Finding the pressure that gives Cs2SnCl6 (Fm-3m) a target band gap

The task is to find the pressure at which Cs2SnCl6 (Fm-3m) has a band gap of 2.29 eV, within 0.02 eV. Calculations with PBEsol in VASP provide the answer. You can run the calculation only at 0, 1.5, 3, 4.5 and 6 GPa.

The search begins at 0 GPa, which gives 2.61 eV. The first value is too high, and the setting behind it already lies at the edge of the range. The remaining candidates all lie on one side, and 3 GPa comes next. It yields 2.30 eV. That meets the target within the tolerance. The search ends here, after two runs.